To find the biaxial strain in the (001) plane at which KLaTi2O6 (Amm2) has a maximum zone-centre phonon frequency without LO shift of 697.9 cm⁻¹ (within 2.0 cm⁻¹), I ran a series of PET-OMAD-S calculations with UPET. Keep in mind that the available settings are limited to -0.5, 0, +0.5 and +1 %.

The search begins at 0 %, which gives 712.0 cm⁻¹. The result lies above the target, and a second run at −0.5 % is needed to see which way the value moves. It comes out at 727.6 cm⁻¹. From a straight line through the last two runs, the target should be met at around +0.45 %. The closest setting is +0.5 %, and it gives 697.9 cm⁻¹. This is close enough to the target of 697.9 cm⁻¹, and the search ends after three runs.